This section searches for the biaxial strain in the (100) plane at which La4Y2O9 (C2/m) has a density of 6.401 g/cm³, within 0.006 g/cm³. The runs use MACE-MPA-0+D3(BJ) in MACE. No values are stored for settings other than -2.25, -1.5, -0.75 and 0 %.

A first calculation at 0 % yields 6.359 g/cm³. So far the result is too low, and stretching a crystal usually lowers its density. This points to -0.75 % as the next setting. It gives 6.400 g/cm³. With the target of 6.401 g/cm³ met within the tolerance, the search ends.